Finding the biaxial strain in its plane at which LaBiS2O (single layer) has a desired band gap

This study addressed the biaxial strain in its plane required for a band gap of 1.149 eV in LaBiS2O (single layer), within 0.004 eV. The band gap was calculated with r2SCAN+rVV10 using VASP 6.6.1. The calculations were carried out on structures relaxed with PBE. Only the settings 0, +1, +2 and +3 % were available for the calculations.

We started at 0 % and obtained 1.135 eV.

An extreme setting was used first, and its result was too low. This left settings on one side only. Of these, +2 % was calculated next, with a result of 1.184 eV.

A linear estimate based on the last two runs gave about +0.6 %, and the next calculation was made at the nearest setting, +1 %. It gave 1.157 eV.

The results for 0 % and +1 %, adjacent among the available settings, enclosed the target of 1.149 eV, but both missed the tolerance. With 1.157 eV, +1 % was the closer of the two. A linear estimate between them located the target near +0.6 %.